### Finding a target formation energy among crystals that contain tantalum

Among 9 crystals that contain tantalum, one with a formation energy of -2.5484 eV/atom, within 0.0800 eV/atom, was sought. Each candidate was calculated in turn with PBEsol in GPAW. The mean atomic mass of every candidate was already known and is listed below.

| candidate | structure | mean atomic mass (u) |
|---|---|---|
| HfTaN2 | P-3m1 | 97 |
| TaV | Cmmm | 116 |
| Ta2W3MoB2P2 | Pm | 109 |
| Li2TaNbSe6 | P4/m | 76 |
| TaSbO5 | Pmc2_1 | 55 |
| TaMo2 | Cmcm | 124 |
| Ta2NbVS8 | Pmmm | 64 |
| TaW3Si5 | Cm | 97 |
| TaNbV2O8 | P-4m2 | 42 |

The choice of the next candidate was guided by earlier results for crystals that contain tantalum: in these, a higher mean atomic mass was mostly found together with a higher formation energy.

1. The first candidate was TaSbO5, with a formation energy of -2.0625 eV/atom.
2. Being too high, this pointed to a crystal with a lower mean atomic mass. The choice was TaNbV2O8, with 42 u, and it gave -2.5458 eV/atom.

This crystal satisfied the target within the tolerance, and no further candidates were checked.